The question for this part of the work was at what biaxial strain in the (110) plane the volume per atom of Si (diamond) comes to 19.689 Å³, within 0.050 Å³. We answered it with r2SCAN calculations in VASP. The calculations could only be carried out at -1.5, -0.75, 0, +0.75 and +1.5 %, so the answer has to be read from these settings.

Our starting point was 0 %, where the calculation gave 20.121 Å³. The value obtained so far was too high, and since stretching a crystal usually gives it more volume, the search moved to -0.75 %, which gave 19.893 Å³. A straight line through the last two runs reaches the target at about -1.42 %. The nearest available setting is -1.5 %, and the run there gave 19.672 Å³. The result matches the target of 19.689 Å³ within the tolerance, and with three runs made the search was finished.